Search among 8 crystals that contain magnesium for a band gap of 2.21 eV within 0.20 eV, calculating one candidate at a time with r2SCAN in VASP. All structures had been relaxed with PBEsol before these calculations. Candidates and their known mean atomic mass:

```
candidate          mean atomic mass (u)
MgZrHfPbO6 (I-4)                     60
MgZnSi2O6 (R3)                       24
Mg2SiO4 (Pnma)                       20
Mg2GeO4 (spinel)                     26
MgMn4S6 (R-3)                        40
MgAl2Se4 (spinel)                    56
MgGaInO4 (R3m)                       39
CaMg2BiP (P3m1)                      66
```

Earlier results for crystals that contain magnesium show that those with a higher mean atomic mass mostly have a smaller band gap. This guides the choice.

1. Beginning with MgGaInO4, the result is 2.72 eV.
2. To bring the result down, MgAl2Se4 was tried, having a higher mean atomic mass of 56 u. It gives 2.21 eV.

Done: MgAl2Se4 gives 2.21 eV, in two runs.